Here is our question. At which biaxial strain in the (010) plane does the strain normal to the plane of W3MoSe2S6 (Imm2) reach −0.47 %, within 0.06 %? We answer it with GFN1-xTB calculations in tblite 0.8.0. Keep in mind that only a few settings are available. They are -2, -1, +1 and +2 %.

The first run is at −2 %. It gives 0.56 %. The current value is too high. Here the physics helps, since a crystal that is stretched in a plane usually gets thinner across it. The next setting is therefore −1 %. It gives 0.28 %. Draw a straight line through the last two runs. It reaches the target at about +1.7 %. The nearest available setting is +2 %, which gives −0.59 %. The target lies between the results at −1 % and +2 %. So we try +1 %, which lies between them. It gives −0.29 %. No setting hits the target this time. The neighbours +1 % and +2 % give results on either side of −0.47 %. Neither is within the tolerance. The nearer one is +2 %, at −0.59 %. If we join the two results with a straight line, it reaches the target at about +1.6 %.